For Cr5B3 (I4/mcm), the task is to find the strain along [001] under uniaxial stress at which the volume per atom equals 9.180 Å³ to within 0.009 Å³. The runs below are PBE calculations done in Quantum ESPRESSO 7.5. Keep in mind that the settings are fixed in advance. Only -3.6, -2.4, -1.2 and 0 % can be used.

The first run, at -2.4 %, gives 9.062 Å³. At this point the value is too low. It is known that stretching a crystal usually gives it more volume, so the search moves to 0 %. The result there is 9.176 Å³. This meets the tolerance, and the search finishes.